For Be2C (antifluorite), which pressure brings the lattice thermal conductivity at 300 K to 150 W/(m K), within 3 W/(m K)? We calculate it with PET-OMAD-S, using UPET. Any run has to use one of 0, 5, 10, 15 and 20 GPa. Settings in between are not available.

The first calculation is at 0 GPa, and it gives 106 W/(m K).
The first run used a setting at the end of the range. Its result was too low. Only settings on one side remain. The next run uses 10 GPa. It gives 136 W/(m K).
Fit a straight line to the last two results and the target lands at roughly 14.7 GPa. At 15 GPa, the nearest setting, we get 152 W/(m K).
That lands within the tolerance around the target 150 W/(m K), and we stop.